Determination of the pressure at which ZnCrFeHg (P4mm) attains a prescribed maximum atomic spin moment

It is asked at which pressure the maximum atomic spin moment of ZnCrFeHg (P4mm) reaches 2.733 μB, within 0.008 μB. The question is answered by calculations with PBEsol in GPAW 26.7.0. The settings open to calculation are restricted to 0, 2, 4, 6 and 8 GPa.

The search is begun at 4 GPa, where 2.777 μB is obtained. The value obtained is too high. To establish which way to go, a further run is carried out at 0 GPa, which yields 2.856 μB. A straight line through the last two runs reaches the target at about 6.2 GPa. The nearest available setting is 6 GPa, which gives 2.731 μB. This is within the tolerance, and the search ends.